The biaxial strain in the (001) plane at which SiCO4 (P2) reaches a target minimum direct gap

We search for the biaxial strain in the (001) plane that sets the minimum direct gap of SiCO4 (P2) to 8.42 eV within 0.04 eV. Each run uses HSE06@PBE in GPAW. The geometries come from an earlier relaxation with PBEsol. Calculations are available only at 0, +1.5, +3 and +4.5 %.

At 0 %, the first calculation yields 8.68 eV.

Starting from the end of the range gives a value that exceeds the target. All remaining settings lie on one side. The next choice is +1.5 %, giving 8.50 eV.

The previous step helped but did not reach the target. We extend to +4.5 %, which gives 8.09 eV.

The target lies between the results at +1.5 % and +4.5 %, so the next run is at +3 %, between the two. It gives 8.30 eV.

No available setting meets the target. The neighbouring settings +1.5 % and +3 % bracket 8.42 eV, but both miss the tolerance. +1.5 % comes closest and gives 8.50 eV. A straight line between the two results crosses the target near +2.1 %.